## Finding the pressure that gives AuPd5Sn2 (Amm2) a target lattice parameter a

I look for the pressure at which the lattice parameter a of AuPd5Sn2 (Amm2) comes to 4.600 Å, within 0.004 Å, using PBEsol in GPAW. My calculations cover 0, 4, 8 and 12 GPa and nothing else.

The first run, at 0 GPa, gives 4.634 Å.

The value so far is too high. Since pressure usually shortens the lattice parameters, I moved to 4 GPa, which gave 4.601 Å.

With this, the search is done. The result is within the tolerance, and it took two runs.